Screening crystals that contain copper for a target maximum zone-centre phonon frequency without LO shift

The question is which of 12 crystals that contain copper has a maximum zone-centre phonon frequency without LO shift of 367.3 cm⁻¹, within 20.0 cm⁻¹. The maximum zone-centre phonon frequency without LO shift is calculated with PBEsol in VASP, one candidate after the other. Candidates and their known mean atomic mass:

```
candidate     structure  mean atomic mass (u)
TlCuO            P4_322                  94.6
InCuAu     half-Heusler                 125.1
Mg2AlCuS4         I-42m                  33.4
Al4CuMo          I4/mmm                  44.6
CaCu2            I4/mmm                  55.7
CoCu            WC type                  61.2
GaCuTeS             R3m                  73.2
CuSn2          fluorite                 100.3
CuIr               P3m1                 127.9
Nb3AlCu2         P4/mmm                  72.1
AlCuGe     half-Heusler                  54.4
CuSeCN              R3m                  42.1
```

The search relies on a rule for crystals that contain copper. From earlier results, those with a higher mean atomic mass mostly show a lower maximum zone-centre phonon frequency without LO shift.

We start with CuSn2. It gives 133.0 cm⁻¹.

Below the target, so we move to a lower mean atomic mass. GaCuTeS has 73.2 u and gives 377.3 cm⁻¹.

This crystal meets the target of 367.3 cm⁻¹. The search ends here.